This search addresses the pressure at which Li2O (antifluorite) attains a minimum direct gap of 9.451 eV (tolerance 0.040 eV), using GPAW 26.7.0 at the GLLB-SC level. Structural relaxation was performed separately, using PBEsol, before the properties were computed. The search was confined to the discrete settings 0, 2.5, 5 and 10 GPa.

A value of 9.188 eV results from the initial calculation at 0 GPa. The value from the first run at an extreme setting was found to be too low, which left settings on one side only. 2.5 GPa was taken next and gave 9.440 eV. With this value, the target of 9.451 eV is reached within the tolerance after two runs, and the search was stopped.